This search goes through 9 films with (100) faces, one at a time, until one shows an ionisation energy of 4.67 eV within 0.10 eV. Method: HSE06@PBE in GPAW. Structures were relaxed beforehand with PBE.

From earlier calculations, band gap for each candidate is as follows.

| candidate | crystal structure | film | band gap (eV) |
|---|---|---|---|
| Si4GeSn(100) | Imm2 | 8.1 Å, H-capped | 1.575 |
| LiAg3Cl4(100) | C2/m | 19.1 Å | 3.015 |
| GeSe2(100) | Fdd2 | 6.9 Å | 1.752 |
| YAlGaN3(100) | P2_1 | 5.1 Å | 2.538 |
| Ga4AsP2N(100) | – | 8 Å, N at the surface | 2.066 |
| CaPbB4C4(100) | I422 | 8.1 Å | 0.844 |
| ZnO(100) | P4_2/mnm | 8.4 Å | 2.795 |
| Si4Ge(100) | C2/m | 5.6 Å, H-capped | 2.600 |
| MgGeN2(100) | Pna2_1 | 13.9 Å | 2.550 |

The choice follows earlier results for films with (100) faces: those with a larger band gap mostly have a higher ionisation energy as well. Starting with LiAg3Cl4(100): 7.16 eV. Since the value is too high, Si4GeSn(100) is tried next for its smaller band gap of 1.575 eV. It gives 4.82 eV. That is too high, so the next candidate should have a smaller band gap: CaPbB4C4(100), with 0.844 eV, which gives 4.69 eV. Close enough to 4.67 eV, so this crystal is the one looked for.